For Ge3N4 (P31c), the pressure giving a band gap of 3.277 eV, to within 0.040 eV, was sought through a series of calculations with r2SCAN+D3(BJ) in the unnamed code. Only the settings 0, 4, 8 and 16 GPa were open to calculation.

The first run, at 0 GPa, gave 2.854 eV. At the outermost setting, the first run had returned a value below the target. The search continued on the one remaining side with 4 GPa, which gave 3.070 eV. A straight line through the last two runs reached the target at about 7.8 GPa. The nearest available setting, 8 GPa, gave 3.269 eV. The result lay within the tolerance around the target of 3.277 eV, so no further run was made.